# A scan over the pressure to reach a wanted minimum direct gap for NbPbNO2 (P4/mmm)

Our aim is a minimum direct gap of 0.371 eV for NbPbNO2 (P4/mmm), within 0.004 eV. The setting to vary is the pressure, and each run is an mBJ calculation in VASP. We took structures that had already been relaxed with r2SCAN. Runs can be done at 0, 3, 6 and 12 GPa, but not at any setting in between or beyond.

The first run, at 0 GPa, gives 0.390 eV. Starting at one end of the range gave a value above what we want. From here the search can only go one way, so we try 3 GPa. The result is 0.369 eV. This result is close enough, so no further runs are needed.